The question is which of 11 crystals of space group P6_3/mmc that contain boron has an elastic constant C13 of 133 GPa, within 7 GPa. The elastic constant C13 is calculated with MACE-MPA-0 in MACE 0.3.16, one candidate at a time.

For each candidate the mean nearest-neighbour distance is already known from earlier calculations, and these values are collected in the following table.

```json
[
  {"candidate": "WB2", "mean nearest-neighbour distance (Å)": 1.9365},
  {"candidate": "VB2", "mean nearest-neighbour distance (Å)": 1.8974},
  {"candidate": "CrB2", "mean nearest-neighbour distance (Å)": 1.8629},
  {"candidate": "TaB2", "mean nearest-neighbour distance (Å)": 1.9594},
  {"candidate": "Zr2InB", "mean nearest-neighbour distance (Å)": 2.5722},
  {"candidate": "Cr2AlB", "mean nearest-neighbour distance (Å)": 2.1748},
  {"candidate": "Nb2BAs", "mean nearest-neighbour distance (Å)": 2.3862},
  {"candidate": "Ca3BAsO3", "mean nearest-neighbour distance (Å)": 1.9676},
  {"candidate": "Ti2InB", "mean nearest-neighbour distance (Å)": 2.4015},
  {"candidate": "Sr3BAsO3", "mean nearest-neighbour distance (Å)": 2.0648},
  {"candidate": "Ti2AlB", "mean nearest-neighbour distance (Å)": 2.3583}
]
```

Earlier results for crystals of space group P6_3/mmc that contain boron point to a tendency for the elastic constant C13 to be lower when the mean nearest-neighbour distance is larger, and the search makes use of this. The first candidate is Ti2InB, with a calculated elastic constant C13 of 85 GPa. To bring the result up, a crystal with a smaller mean nearest-neighbour distance is needed, and Cr2AlB, with a mean nearest-neighbour distance of 2.1748 Å, gives 131 GPa. The result lies within the allowed deviation from the target, and this crystal ends the search.